We used Quantum ESPRESSO with LDA to work out which biaxial strain in the (110) plane gave Ga3AlN4 (P-43m) a band gap of 2.17 eV, allowing 0.03 eV either way. Only the settings 0, +1, +2 and +3 % are admissible for the calculations.

To begin with we ran at 0 %, and the result was 2.52 eV.

That first run, at the outermost setting, gave a value that was too high. Nothing lay past it, so we went the other way to +2 %, and the result was 2.17 eV.

This was close enough to 2.17 eV, so no further runs were needed.